**Crystals of space group R-3: picking a crystal with the desired elastic constant C12**

There are 9 crystals of space group R-3 to choose from, and the goal is an elastic constant C12 of 131.4 GPa within 5.0 GPa. Candidates are calculated in turn with EAM in LAMMPS. The table lists the volume per atom for each candidate, as obtained in earlier calculations.

| candidate | volume per atom (Å³) |
|---|---|
| Ta3Ni4 | 13.3 |
| TaW6 | 16.1 |
| Al6Ag | 16.7 |
| TiTa6 | 18.0 |
| WMo6 | 15.7 |
| TaAl10Cu | 16.4 |
| Ag6Au | 17.0 |
| ZrTiTa12 | 18.3 |
| W6Mo | 15.9 |

The choice follows a trend seen in earlier results for crystals of space group R-3: those with a larger volume per atom mostly have a lower elastic constant C12.

1. The search begins with W6Mo, which gives 200.2 GPa.
2. Too high. The next candidate is TiTa6, whose volume per atom is larger at 18.0 Å³, and it gives 130.6 GPa.

That matches the target within the tolerance, so the search stops with this crystal.